Candidates: 10 crystals that contain calcium. Target formation energy: −3.91 eV/atom, within 0.10 eV/atom. Method: PW91 in GPAW, one candidate at a time.

Earlier calculations supply the volume per atom for each candidate. The table below gives them.

```
candidate   structure  volume per atom (Å³)
CaF2           rutile                16.328
BaCaSn2O6       Fm-3m                13.904
CaZn2Ga2       P4/nmm                19.526
CaAg3      Cu3Au type                21.122
CaF2             Pnma                12.831
Ca2InAgO4      P4/mmm                17.327
CaMgS2           R-3m                20.462
CaPdCl6           R-3                25.271
Ca3Ag      Cu3Au type                32.015
CaPdBr6           R-3                29.863
```

The choice is guided by earlier results for crystals that contain calcium. There, a larger volume per atom usually means a higher formation energy.

1. CaZn2Ga2 is calculated first. It gives −0.35 eV/atom.
2. The result is too high. Next is CaF2 (Pnma), with a smaller volume per atom (12.831 Å³). It gives −3.90 eV/atom.

This crystal fits the requirement. No further candidates are needed.